For TiAlIrRu (P4mm), the strain along [001] under uniaxial stress is to be found at which the volume per atom equals 14.317 Å³ within 0.020 Å³. Runs are made with PBE in CP2K 2026.2. The available settings are restricted to -1.5, 0, +1.5 and +3 %.

The initial run is carried out at 0 % and gives 14.211 Å³.

So far the value is too low. It is known that stretching a crystal usually gives it more volume, and the search is therefore moved to +3 %, where 14.425 Å³ results.

From a straight line through the two latest points, the target is expected at about +1.5 %. A run at +1.5 %, the nearest possible setting, gives 14.315 Å³.

The target of 14.317 Å³ is thus reached within the tolerance, and the search ends here.